For Ti (hcp), which share of Ti replaced by Mg gives a lattice parameter a of 2.9316 Å? A result within 0.0010 Å counts. We find out with GFN1-xTB in tblite 0.8.0. Keep the available settings in mind. They are 0, 2.78, 4.17 and 6.25 %, and nothing in between.

First run: at 0 %, we get 2.9536 Å. Since the first setting was at the end of the list and gave a value that is too high, the remaining settings all lie on one side. We take 4.17 %. The result is 2.9391 Å. Using a straight line through the last two runs, we expect the target near 6.3 %. The closest setting is 6.25 %, and it gives 2.9314 Å. That falls within the tolerance. We are done after three runs.